Which pressure brings AsOF (Cc) to the target energy of the first bright exciton?

Using HSE06+BSE in VASP, we look for the pressure at which AsOF (Cc) has an energy of the first bright exciton of 4.66 eV, give or take 0.01 eV. All calculations start from structures relaxed with HSE06+D3. The workflow supports runs at 0, 2, 4 and 8 GPa and at no other settings.

We start at 0 GPa, which gives 4.45 eV.

A first run at the outermost setting gave a value that was too low. The only way to go from there is toward the other end, so we tried 4 GPa next and got 4.66 eV.

That is inside the tolerance for a target of 4.66 eV, so we stop after two runs.